Worked solution: a target density among crystals that contain titanium

I want to find, among 14 crystals that contain titanium, one with a density of 5.354 g/cm³ within 0.300 g/cm³. Each candidate is calculated separately with PBEsol in VASP. For every candidate the mean atomic mass is known beforehand:

| candidate | mean atomic mass (u) |
|---|---|
| Zr2HfTiSe8 (I-42m) | 86.71 |
| TiInFeCo (F-43m) | 69.37 |
| TiTa (P3m1) | 114.41 |
| Hf5TiN6 (P2/m) | 85.36 |
| Ti2FeSeO3 (Cm) | 39.79 |
| HfTiCu2Ge2 (Cmcm) | 83.12 |
| LiTi2 (I4/mmm) | 34.22 |
| Sr2CaTi3O9 (P4/mmm) | 33.53 |
| TiAlWMo (F-43m) | 88.66 |
| Ti3NiSi8 (Cmmm) | 35.58 |
| HfTiC2 (P-6m2) | 62.59 |
| CaLa2TiO6 (P2_1/c) | 46.18 |
| Rb4TiSe4 (P-43m) | 78.40 |
| Ti3TaSi8 (C222) | 45.77 |

Earlier results for crystals that contain titanium show that those with a higher mean atomic mass mostly have a higher density. I use this to choose the next candidate. I begin with LiTi2 and get a density of 3.211 g/cm³. Too low. I move to a higher mean atomic mass and choose CaLa2TiO6 (46.18 u), which gives 5.746 g/cm³. Linear estimate: a mean atomic mass of about 44.33 u. Among the remaining crystals Ti3TaSi8 is closest, with 45.77 u, and I find 5.461 g/cm³. That matches the target of 5.354 g/cm³ within the tolerance, so I stop here.